The aim is the biaxial strain in the (10-10) plane that brings the volume per atom of Ti4AlInO2 (P-6m2) to 13.54 Å³ within 0.03 Å³. The calculations use PBE in Quantum ESPRESSO. Calculations are available only at -1.6, -0.8, 0, +0.8 and +1.6 %.

The calculation at 0 %, the starting point, gives 13.77 Å³. It is known that stretching a crystal usually gives it more volume. As the result was too high, the search moved to -0.8 % and obtained 13.64 Å³. From the last two runs, a linear estimate puts the target at about -1.42 %. The closest available setting is -1.6 %, which gives 13.53 Å³. With this, the search for 13.54 Å³ is complete after three runs.